This search goes through 9 crystals that contain nickel to find one whose formation energy is −0.5031 eV/atom, within 0.0200 eV/atom. Candidates are run one at a time with PBE in VASP.

Earlier calculations have already provided the mean nearest-neighbour distance of these candidates. They are listed here.

```
candidate,mean nearest-neighbour distance (Å)
Fe2Ni9Pt (P-3m1),2.4938
InNi2Sb (Immm),2.7157
NiRuSi4 (R-3m),2.3750
FeNiO2 (Imma),2.1172
Ni3Cu2Sn2 (C2/m),2.4751
Ni3Cu3Sn2 (Amm2),2.5820
TiFeCoNi (P4mm),2.4764
Ni5Ir3Si6Ge2 (Pm),2.3457
MnFeNi3Pt3 (P-4m2),2.6017
```

Among crystals that contain nickel, a larger mean nearest-neighbour distance has mostly gone with a higher formation energy in earlier results, and the search uses this to choose the next candidate. The first candidate is Ni3Cu2Sn2, and its formation energy comes out as 0.0706 eV/atom. Too high, so we choose a smaller mean nearest-neighbour distance. The next candidate is FeNiO2 (2.1172 Å), which gives −0.6990 eV/atom. Too low, so we choose a larger mean nearest-neighbour distance. The next candidate is Ni5Ir3Si6Ge2 (2.3457 Å), which gives −0.5003 eV/atom. This crystal therefore meets the target of −0.5031 eV/atom, and the search is complete after three runs.